The share of Lu replaced by Zr is sought at which the longitudinal speed of sound of LuB2 (P6/mmm) comes to 6.6 km/s, within 0.1 km/s. The longitudinal speed of sound is calculated with PET-OMAD-S in UPET 0.3.1. Only the settings 0, 33.3, 66.7 and 100 % are available for calculation.

First run, at 66.7 %: 8.0 km/s.

The value is too high. One run does not give the direction, so a second run follows at 0 %: 6.0 km/s.

By a straight line through the last two points, the target lies at about 20 %. Next run at 33.3 %, the nearest possible setting, gives 6.6 km/s.

This is close enough to the target, and the search ends here after three runs.